# Searching crystals that contain selenium for a given volume per atom

Out of 14 crystals that contain selenium, which one has a volume per atom of 28.103 Å³, to within 0.300 Å³? I calculated the candidates one by one with PET-MAD-S 1.6 in UPET 0.3.1.

Here is the mean atomic mass of every candidate, which is already available.

```
candidate           mean atomic mass (u)
Pb4SeS3 (R-3m)                     125.5
GaInSe2 (R3m)                       85.6
Mg4TeSeS2 (P3m1)                    46.0
HgPbSeS (R3m)                      129.7
Hg3Te2Se (P-3m1)                   156.0
CdAu2SiSe4 (I-4)                   106.3
Pb2SeS (P4/nmm)                    131.4
HfTi3Se8 (C2/m)                     79.5
ZrSeO (P-4m2)                       62.1
Cd3Te2Se (P-3m1)                   111.9
Hg3Pb2Te4Se (Imm2)                 160.6
GaCuTeSe (P3m1)                     85.0
Mg3Be2Se4S (I-4m2)                  43.9
ZrTiSe4 (R-3m)                      75.8
```

Earlier results for crystals that contain selenium suggest that a higher mean atomic mass usually goes with a larger volume per atom, and we use that to guide the choice. For the first calculation I took GaCuTeSe. The result is 24.683 Å³. That is too low, so the next candidate should have a higher mean atomic mass: Cd3Te2Se, with 111.9 u. It gives 26.404 Å³. The linear estimate from the last two results is a mean atomic mass of roughly 138.5 u. Pb2SeS, with 131.4 u, is the closest of those left, and its result is 28.161 Å³. So this is the one, and the search ends after three runs.